### Search over pressure for a target band gap of Sc2Ge2O7 (C2/m)

Target: a band gap of 10.098 eV for Sc2Ge2O7 (C2/m), within 0.007 eV. Parameter: pressure. Method: r2SCAN50 in VASP. All calculations used geometries relaxed beforehand with HSE06. Calculations are available only at the following settings: 0, 3, 6, 9 and 12 GPa.

At 0 GPa, the calculated value is 9.818 eV.
Starting from an end setting gave a result that is too low. The search therefore proceeds in the one direction left open, to 3 GPa, where the result is 9.938 eV.
The linear estimate is 7.0 GPa. The next run is therefore at 6 GPa, and it gives 10.034 eV.
A straight line through the last two points meets the target at about 8.0 GPa, so the next run is at 9 GPa, the nearest available setting. It gives 10.101 eV.
This is within the tolerance, and the search ends.

For reference, the runs are tabulated below in the order in which they were carried out.

| pressure (GPa) | band gap (eV) |
|---|---|
| 0 | 9.818 |
| 3 | 9.938 |
| 6 | 10.034 |
| 9 | 10.101 |